The task is to find, among 10 crystals of space group Pmm2 that contain ruthenium, one whose formation energy is −0.316 eV/atom within 0.010 eV/atom. The formation energy comes from PBE calculations in Quantum ESPRESSO 7.5, run for one candidate at a time. The table lists the volume per atom for each candidate, as obtained in earlier calculations.

| candidate | volume per atom (Å³) |
|---|---|
| CoRu11 | 13.52 |
| RhRu11 | 13.77 |
| Co2NiRu | 11.71 |
| TiNi3Ru3W | 13.15 |
| TaNbIrRu5 | 14.80 |
| TaNbRhRu5 | 14.75 |
| RuPC | 11.78 |
| TiNbAl4CuRu | 15.21 |
| Ru11Mo | 13.90 |
| TaNbCoRu5 | 14.33 |

Among crystals of space group Pmm2 that contain ruthenium, a larger volume per atom has mostly gone with a lower formation energy in earlier results, so the next candidate is chosen accordingly.

Starting with TaNbCoRu5, the calculated formation energy is −0.158 eV/atom.

That is too high, so the next pick has a larger volume per atom: TiNbAl4CuRu, with 15.21 Å³. It gives −0.310 eV/atom.

That is within the tolerance, so this crystal is the one being looked for.